## Search for a prescribed effective electron mass among crystals of four elements

Using SIESTA with LDA, we screen 11 crystals of four elements one by one for an effective electron mass of 0.487 mₑ within 0.050 mₑ. All crystal structures had been relaxed with r2SCAN prior to these calculations.

The minimum direct gap of each candidate is known from earlier calculations, as listed below.

| candidate | minimum direct gap (eV) |
|---|---|
| SrAl2B2O7 (R32) | 4.6 |
| Zn4AlInO7 (P6_3/mmc) | 1.4 |
| Li2TaNbO6 (C2) | 3.7 |
| Sc2ZnGeO6 (P-6m2) | 0.5 |
| AlGa2BN4 (Pm) | 3.1 |
| ZnAg2SnS4 (Pmn2_1) | 0.4 |
| YSc3In4N8 (P3m1) | 1.1 |
| ZrAl2PbO6 (R32) | 2.8 |
| TaNbH2O6 (R-3) | 2.6 |
| ScAl2In3N6 (C2) | 2.0 |
| AlIn5As2P4 (P3m1) | 0.4 |

Earlier results show that crystals of four elements with a larger minimum direct gap mostly have a larger effective electron mass. The selection follows this trend.

The first candidate, ScAl2In3N6, gives 0.204 mₑ.

The result falls short of the target. Next is ZrAl2PbO6, with a larger minimum direct gap of 2.8 eV, which yields 1.348 mₑ.

A straight line through the last two results puts the target at a minimum direct gap of about 2.2 eV. Of the remaining candidates, TaNbH2O6 (2.6 eV) comes nearest and gives 0.525 mₑ.

This is the crystal sought, found after three runs.